For VO2 (P4_2/mnm), the pressure that gives a maximum zone-centre phonon frequency without LO shift of 862.8 cm⁻¹, within 2.0 cm⁻¹, is sought with HSE12s calculations in the unnamed plane-wave code. Only the settings 0, 2.5, 5 and 10 GPa are available for runs.

The first run, at 0 GPa, gives 846.5 cm⁻¹. The first run sat at the edge of the settings and fell short. Only one side is left to try. 2.5 GPa comes next and yields 858.4 cm⁻¹. The last step went the right way but not far enough. At 10 GPa, further on, the result is 891.5 cm⁻¹. The results at 2.5 GPa and 10 GPa bracket the target. At 5 GPa, between them, the result is 869.8 cm⁻¹. No setting meets the target of 862.8 cm⁻¹. It lies between the results of the neighbouring settings 2.5 GPa and 5 GPa, but neither is within tolerance. The closest is 2.5 GPa, at 858.4 cm⁻¹. A straight line between the two results reaches the target at about 3.5 GPa.